Finding the biaxial strain in the (0001) plane at which BaAlSiH (P3m1) reaches a chosen band gap

Using FLEUR and LDA (VWN), we search for the biaxial strain in the (0001) plane at which BaAlSiH (P3m1) reaches a band gap of 0.613 eV within 0.004 eV. All geometries come from an earlier relaxation with PBE. Calculations are available only at the following settings: -1, -0.5, 0, +0.5 and +1 %.

To start, we try 0 %, which gives 0.631 eV. This is too high. With one point we cannot tell which way to go, so a second run is made at -0.5 %. It gives 0.653 eV. The linear estimate from the last two runs is about +0.41 %. Taking the nearest setting, +0.5 %, we find 0.611 eV. We have reached the target of 0.613 eV within the tolerance, so we stop.